On the biaxial strain in the (0001) plane required for a given mean nearest-neighbour distance of Si3Ge3N8 (R3)

For Si3Ge3N8 (R3), the biaxial strain in the (0001) plane is sought at which the mean nearest-neighbour distance equals 1.7823 Å within a tolerance of 0.0008 Å. The calculations are done with MACE-MPA-0 in MACE 0.3.16. Only the settings -1, -0.5, 0, +0.5 and +1 % are available for the runs.

The first run, at 0 %, gives 1.7785 Å.

The result so far is too low, and since stretching a crystal usually moves its atoms apart, the setting +0.5 % is the appropriate next step. It gives 1.7825 Å.

This is within the tolerance, and the search ends here.